**Ba2ZrTiO6 (P4/mmm): setting the density by pressure**

The question is which pressure brings the density of Ba2ZrTiO6 (P4/mmm) to 6.37 g/cm³, within 0.01 g/cm³. Calculations with PBEsol in VASP 6.6.1 answer it. Runs are possible only at 0, 2, 4, 6 and 8 GPa.

The first run, at 0 GPa, gives 6.17 g/cm³. The value so far is too low. It is known that pressure raises the density. This points to 4 GPa. The run there gave 6.31 g/cm³.

A straight line through the last two runs reaches the target near 5.7 GPa. The nearest available setting is 6 GPa. It gives 6.38 g/cm³. The value falls inside the tolerance. The search took three runs in all.